Among 13 crystals of two elements, I look for one whose band gap is 2.19 eV within 0.09 eV. Each candidate gets its own PBEsol+U calculation in VASP. For each candidate, the mean nearest-neighbour distance from earlier calculations is:

```
candidate	structure	mean nearest-neighbour distance (Å)
MgCd	CsCl type	2.9905
PbS	P6_3/mmc	2.8547
LiAg	CsCl type	2.6848
TiAl	CsCl type	2.7334
SiO2	Fd-3m	1.6099
HgS	wurtzite	2.5470
MnSe	rock salt	2.7152
SnO2	Fd-3m	1.9145
LiGd	CsCl type	3.1993
LaAg	CsCl type	3.2485
CuI	zinc blende	2.5829
TiO2	P4_2/mnm	1.9686
NiO	rock salt	2.0600
```

For crystals of two elements, earlier results link a larger mean nearest-neighbour distance to a lower value of band gap in most cases. I pick candidates with this in mind. First I calculate LiGd and get 0.00 eV. The result is below the target. Next is HgS, with a smaller mean nearest-neighbour distance of 2.5470 Å, which gives 0.00 eV. Too low, so I move to a smaller mean nearest-neighbour distance and pick SnO2 (1.9145 Å). The result is 1.61 eV. From the last two results, a linear estimate puts the target at a mean nearest-neighbour distance of about 1.6866 Å. Among the remaining crystals, SiO2 is closest with 1.6099 Å. It gives 5.48 eV. After four runs, I stopped the search at this point. The results so far and the rule guiding the search place the wanted crystal at a mean nearest-neighbour distance between 1.6099 Å and 1.9145 Å, yet none of the candidates I have not tried falls in that interval. The closest result was that of SnO2, at 1.61 eV.